## Screening crystals that contain sulfur for a target Debye temperature

This search covers 12 crystals that contain sulfur. The target Debye temperature is 252 K, with a tolerance of 5 K. One candidate at a time is calculated with PBEsol, using the unnamed code.

We already have the volume per atom of each candidate from earlier calculations. The values are as follows.

```
candidate	structure	volume per atom (Å³)
Zn5CdTe5S	P3m1	27.4
HfSiS4	I4_1/amd	20.5
AgGaS2	P3m1	18.4
Mg8TeSeS6	Pm	24.1
Li2H6SeSO10	P1	9.9
AgSbS2	R3m	22.8
Li2Ga2Se3S	C2	22.1
BaSrCu2S2F2	P4mm	17.2
MgHg2S3	Imm2	24.3
MgAg2GeSe2S2	Fmm2	23.5
GaInS2	Pmn2_1	21.4
Mg4Zn2Te3S3	Cm	26.1
```

Among crystals that contain sulfur, a larger volume per atom mostly goes with a lower Debye temperature. Earlier results show this. We use it to choose the next candidate.

1. First, BaSrCu2S2F2 is calculated. Its Debye temperature is 325 K.
2. The result is too high. The search moves to a larger volume per atom. The next candidate is MgAg2GeSe2S2, at 23.5 Å³. It yields 213 K.
3. The last two results define a straight line. That line reaches the target at a volume per atom of about 21.3 Å³. Of the candidates left, GaInS2 is nearest (21.4 Å³). It yields 270 K.
4. A linear estimate suggests a volume per atom of about 22.1 Å³. No remaining candidate is closer to this than Li2Ga2Se3S, at 22.1 Å³. The calculation gives 254 K.

This value is close enough to 252 K. The search is complete after four runs.